The question is which of 11 crystals of three elements has a band gap of 4.43 eV, within 0.20 eV. We calculate the band gap with HSEsol in VASP, one candidate at a time. One thing to keep in mind: the structures were relaxed beforehand with a different method, r2SCAN.

We start with the mean atomic mass, which is known for all of them.

```
candidate            mean atomic mass (u)
CaSn2Sb2 (P-3m1)                      104
Ga2SbP (P3m1)                          73
RuBiO3 (R3c)                           72
CsGeI3 (R3m)                          117
ZrTiO4 (Pmmm)                          34
Cu2GeS3 (Cc)                           49
SrTiO3 (I4/m)                          37
HfTiO4 (I4_1md)                        48
Fe2TeSe6 (P4_2/mnm)                    79
Ge3Te2Se (C2/m)                        92
Sr3SeO2 (P-3m1)                        62
```

So for crystals of three elements, the earlier results suggest a rule: when the mean atomic mass is higher, the band gap is mostly smaller. We use that to pick candidates.

So we try HfTiO4 first, and the band gap is 3.87 eV.

Since that's too low, we look for a lower mean atomic mass. For SrTiO3 the mean atomic mass is 37 u, and the result is 4.44 eV.

This is close enough to the target of 4.43 eV, so the search can stop with this crystal.